At which strain along [100] under uniaxial stress does the transverse strain of LaF3 (Pnma) reach 0.251 %, within 0.040 %? I answer this question with PET-OMat-S calculations in UPET. For this question, I am limited to -1, -0.5, +0.5 and +1 %.

I start with a run at +1 % and obtain -0.421 %.

My result is too low at this point. Since a crystal that is stretched in one direction usually shrinks across it, the next setting should be +0.5 %. It gives -0.210 %.

A straight line through the last two runs reaches the target at about -0.59 %. The nearest setting available is -0.5 %, which gives 0.246 %.

The result is close enough to the target, so I end the search after three runs.